Among 14 crystals of space group I4/mmm, we searched for one with a volume per atom of 15.8 Å³ to within 0.7 Å³. Each candidate was calculated in turn with PET-OMat-S as implemented in UPET. Each candidate is listed below with its known mean atomic mass.

| candidate | mean atomic mass (u) |
|---|---|
| CdGe4S5 | 56.32 |
| InAu4Sn2Sb | 157.73 |
| Al2Pt | 83.01 |
| CsAgO | 85.59 |
| Fe3Co2 | 57.08 |
| Al2InN3 | 35.13 |
| Cs2SnI4Br2 | 116.88 |
| YRh2Si2 | 70.18 |
| Hf4P4C | 94.43 |
| TiSi2 | 34.68 |
| Al2Ru | 51.68 |
| Y2InN3 | 55.78 |
| Al2Co | 37.63 |
| YNi2Si2 | 52.49 |

Among crystals of space group I4/mmm, a higher mean atomic mass mostly goes with a larger volume per atom, according to earlier results. We use this to guide the search.

Y2InN3 was calculated first and gave a volume per atom of 14.3 Å³.

With the result below the target, we turned to Fe3Co2, whose mean atomic mass of 57.08 u is higher. It yielded 11.5 Å³.

Contrary to the rule of thumb, Fe3Co2 moved the result away from the target. Factors other than the mean atomic mass must also play a part. Since the value was below the target, we chose a crystal with a higher mean atomic mass. The choice was YRh2Si2, at 70.18 u, which gave 16.5 Å³.

It is therefore the crystal that was looked for. The search required three runs.